**Finding a crystal with a set elastic constant C33 among crystals of space group I-4**

The question is which of 9 crystals of space group I-4 reaches an elastic constant C33 of 199.27 GPa, within 5.00 GPa. We answer it by calculating one candidate after the other with rigid-ion Morse in LAMMPS.

We start from values of volume per atom that were already calculated for every candidate:

```
candidate   volume per atom (Å³)
Mg4SiGeO8                  12.01
ZrSiGeSnO8                 10.30
TiSiO4                     20.02
Mg4SiSnO8                  12.69
MgZn4O5                    11.75
SiGeSn2O8                  10.49
Zr2TiSiO8                  10.47
Zn4SiGeO8                  11.70
Zn4SiSnO8                  12.38
```

To choose the next candidate, we use a trend seen in earlier results for crystals of space group I-4: where the volume per atom is larger, the elastic constant C33 is mostly lower.

1. The first candidate is MgZn4O5, and its elastic constant C33 comes out as 163.99 GPa.
2. Since we are below the target, we choose a crystal with a smaller volume per atom. Zr2TiSiO8, at 10.47 Å³, gives 383.47 GPa.
3. Joining the last two results by a straight line, we expect the target at a volume per atom near 11.54 Å³. The closest remaining candidate is Zn4SiGeO8 (11.70 Å³), which gives 196.33 GPa.

That is close enough to the target of 199.27 GPa, so this crystal is our answer.